**Tuning the shortest interatomic distance of PbS (rock salt) by pressure**

Goal: a shortest interatomic distance of 2.725 Å (within 0.020 Å) for PbS (rock salt), reached by changing the pressure. Calculations were done with r2SCAN in the unnamed plane-wave code. Runs were only possible at -2, -1, 0, 3, 7, 30, 50 and 75 GPa.

We started at 0 GPa, which gave 2.987 Å. Because pressure usually brings the atoms closer together and the last result was too high, the next setting followed directly: 3 GPa. Its run gave 2.941 Å. The last two runs, joined by a straight line, pointed to about 17.1 GPa. The next run was at 7 GPa, the nearest available setting, and gave 2.891 Å. Following a straight line through the last two points, the target should be reached near 20.3 GPa. We used 30 GPa, the nearest available setting, and obtained 2.715 Å. This was close enough to 2.725 Å, which ended the search after four runs.

The following table lists the runs in the order in which they were done.

```
pressure (GPa),shortest distance (Å)
0,2.987
3,2.941
7,2.891
30,2.715
```